We now use VASP 6.6.1 and PBE+D3(BJ) to find out at what biaxial strain in the (0001) plane the minimum direct gap of Mo4Se5S3 (P3m1) comes to 1.22 eV, allowing a tolerance of 0.02 eV. Each calculation has to use one of the settings listed here: -1.6, -0.8, 0, +0.8 and +1.6 %.

Starting at 0 %, we obtain 1.12 eV. That is too low, and a single run cannot tell us which way to go, so we make a second run at +1.6 %. It gives 0.94 eV. If we draw a straight line through the last two results, it meets the target at roughly -0.89 %. We therefore run at -0.8 %, the closest available setting, and get 1.21 eV. That is close enough to the target of 1.22 eV, and we can stop.